### Control of density in ZnPt (P4/mmm) by biaxial strain in the (001) plane

For ZnPt (P4/mmm), the biaxial strain in the (001) plane is sought at which the density equals 14.82 g/cm³ to within 0.02 g/cm³. Each run uses PBE in CP2K 2026.2. The available settings are limited to -3.6, -2.4, -1.2 and 0 %.

At 0 %, the first run yields 14.73 g/cm³. Given that stretching a crystal usually lowers its density and that the present value is too low, the next run uses -2.4 %. Its result is 14.96 g/cm³. A straight line through the last two runs reaches the target at about -0.9 %. The nearest available setting is -1.2 %, which gives 14.83 g/cm³. The target value 14.82 g/cm³ is reached within the tolerance, which ends the search.